Which of 12 crystals of four elements has a volume per atom of 10.73 Å³, within 0.60 Å³? The volume per atom is calculated with r2SCAN in VASP, one candidate at a time. Each candidate's mean atomic mass is known beforehand:

| candidate | mean atomic mass (u) |
|---|---|
| GaIn3AsN3 (Pm) | 66 |
| Rb2KScF6 (Fm-3m) | 37 |
| GeSb2Te2S2 (Cm) | 91 |
| Al4NiPt2Ru (Cmmm) | 82 |
| HfSi3Ge2C2 (Pm) | 54 |
| Ba2YBiO6 (Fm-3m) | 67 |
| In2CdSeS3 (P1) | 74 |
| LaY3Te4O4 (C2) | 82 |
| Al3BP2N2 (P-4m2) | 23 |
| ZrHfTi2N4 (P4/mmm) | 53 |
| YScIn2N4 (Cm) | 52 |
| NaMgAlO3 (C2/c) | 20 |

To choose among the candidates, we use what earlier results show for crystals of four elements: a higher mean atomic mass mostly comes with a larger volume per atom. First calculated: Al3BP2N2, giving 12.85 Å³. Too high, so a lower mean atomic mass is wanted next. NaMgAlO3, with 20 u, gives 11.25 Å³. The result is within the tolerance. This is the crystal we were searching for.